# Selecting from crystals that contain tellurium by bulk modulus

We search 15 crystals that contain tellurium for a bulk modulus of 45.3 GPa, within 1.0 GPa, calculating one candidate at a time with PBE+D3(BJ) in CP2K.

From earlier calculations, the volume per atom of each candidate is already known, and the values are listed below.

\begin{tabular}{lr}
\hline
candidate & volume per atom (Å³) \\
\hline
BiSbTe2Se (P2/m) & 31.16 \\
LiAlTe2 (R3m) & 28.44 \\
Zn4Te3Se (P-43m) & 27.06 \\
LiAgTe (half-Heusler) & 22.97 \\
LaAlTe3 (P3m1) & 35.03 \\
BiSbTe3 (R3m) & 32.95 \\
BiSb3Te4Se2 (Cm) & 30.90 \\
InTe (R3m) & 35.57 \\
Zn4TeS3 (Cm) & 21.64 \\
GaInTe2 (R3m) & 32.86 \\
Zn3TeSe2 (P-3m1) & 20.16 \\
Bi2Sb2Te3Se3 (Pm) & 30.09 \\
CdSnTeSe (Pmm2) & 28.19 \\
CdHgTeSe (R3m) & 32.30 \\
Sb2Te3 (R-3m) & 32.05 \\
\hline
\end{tabular}

For crystals that contain tellurium, earlier results indicate that the volume per atom and the bulk modulus mostly move in opposite directions, with a larger volume per atom going with a lower bulk modulus. We let this guide the search.

1. Beginning with Sb2Te3, we find a bulk modulus of 41.0 GPa.
2. The value is too low. A smaller volume per atom should help, so we take Bi2Sb2Te3Se3, whose volume per atom is 30.09 Å³, and obtain 41.6 GPa.
3. Since the result is below the target, we turn to a crystal with a smaller volume per atom, namely LiAlTe2 (28.44 Å³). It gives 33.1 GPa.
4. This goes against the rule of thumb, since LiAlTe2 lands further from the target. Other things than the volume per atom matter too, and the search carries on. Since the result is below the target, we turn to a crystal with a smaller volume per atom, namely LiAgTe (22.97 Å³). It gives 45.3 GPa.

This crystal satisfies the target of 45.3 GPa, which ends the search.